The aim is to find the biaxial strain in the (001) plane giving Co2NiPdPt2 (C2/m) a strain normal to the plane of -0.651 %, accurate to 0.100 %. Each run is an EAM calculation in LAMMPS. Only the settings -1, -0.5, +0.5 and +1 % are available for runs.

At -1 %, the first value obtained is 1.179 %. The current value is too high. It is known that a crystal that is stretched in a plane usually gets thinner across it, so -0.5 % is the sensible next step. The run at -0.5 % gives 0.590 %. The linear estimate based on the last two results is about +0.55 %, so the next run is at +0.5 %, the nearest available setting. It gives -0.588 %. That is close enough to the target of -0.651 %, and the search stops after three runs.